We look for the strain along [0001] under uniaxial stress at which the uniaxial stress of HfTaAlC (P-3m1) reaches −6.33 GPa, within 0.50 GPa, using PET-MAD-S 1.6 in UPET. We can run at -2.4, -1.2, +1.2 and +2.4 % only.

We start at +2.4 % and obtain 3.66 GPa. Next comes −1.2 %, chosen because more stretching needs more tensile stress and the value so far is too high. This run gives −3.39 GPa. Next, a linear estimate: about −2.7 %. The nearest available setting is −2.4 %, and it gives −6.44 GPa. Since this falls within the tolerance, no further run is needed.